Matching a set longitudinal speed of sound within crystals of two elements

Using PET-OMat-S in UPET, the longitudinal speed of sound is calculated candidate by candidate until one of the 10 crystals of two elements comes within 0.100 km/s of 8.591 km/s.

For each candidate, the mean nearest-neighbour distance is already known from earlier calculations:

```
candidate           mean nearest-neighbour distance (Å)
LaGa3 (Cu3Au type)                               3.1666
CuIr (WC type)                                   2.6707
ReW3 (P4/mmm)                                    2.7438
TaFe3 (Fm-3m)                                    2.5599
ZrSe (NiAs type)                                 2.7652
GeTe (rock salt)                                 3.0005
AgAu7 (Fm-3m)                                    2.9373
SiSn (C2/m)                                      2.4975
Si7C (Amm2)                                      2.1483
VMn (CsCl type)                                  2.4878
```

For crystals of two elements, earlier results suggest that the longitudinal speed of sound is mostly lower where the mean nearest-neighbour distance is larger. Candidates are chosen with this in mind.

For SiSn, the first candidate, the result is 4.743 km/s. Since the value is below the target, a candidate with a smaller mean nearest-neighbour distance is chosen: Si7C, at 2.1483 Å. Its result is 8.584 km/s. That makes it the crystal sought, and the search stops after two runs.